## Finding a given energy above the bulk within sheets that contain bismuth

The aim is to find, among 10 sheets that contain bismuth, one with an energy above the bulk of 0.37 J/m², within 0.01 J/m². Candidates are calculated one by one with SevenNet-l3i5+D3(BJ) in SevenNet 0.13.0. For each candidate, the layer spacing from earlier calculations is as follows:

| candidate | form | layer spacing (Å) |
|---|---|---|
| BiSbTe2Se | 2 layers | 9.950 |
| BiSb5Te7Se2 | 2 layers | 9.961 |
| GaBiCS | 3 layers | 7.688 |
| BiTeCl | 2 layers | 6.277 |
| Bi2SeS2 | 2 layers | 9.234 |
| BiSbTe3 | 2 layers | 10.094 |
| Bi2Sb2Te3Se3 | 2 layers | 9.771 |
| Bi2TeSeS | 2 layers | 9.593 |
| MnBi2Te4 | 2 layers | 13.537 |
| BiSbSe3 | 3 layers | 9.329 |

Earlier results for sheets that contain bismuth show that a larger layer spacing mostly goes with a higher energy above the bulk. This guides the choice. Candidate one is Bi2Sb2Te3Se3, at 0.44 J/m². This is too high, so the next candidate has a smaller layer spacing: GaBiCS, at 7.688 Å. It gives 0.37 J/m². This is the crystal the search was looking for.